**Target mean nearest-neighbour distance for Si5GeC4 (I-4): a scan over biaxial strain in the (001) plane**

This search looks for the biaxial strain in the (001) plane that brings the mean nearest-neighbour distance of Si5GeC4 (I-4) to 1.9543 Å. A deviation of up to 0.0010 Å is accepted. All runs use PBE in Quantum ESPRESSO. The set of possible settings was limited to -1, -0.5, 0, +0.5 and +1 %.

A first calculation at 0 % returns 1.9596 Å. The value obtained so far is too high. Since stretching a crystal usually moves its atoms apart, the search moves to -1 %. This run gives 1.9499 Å. Fitting a straight line to the last two runs points to about -0.55 %. We take -0.5 % as the nearest option. The result is 1.9547 Å. The tolerance is met, and the search stops after three runs.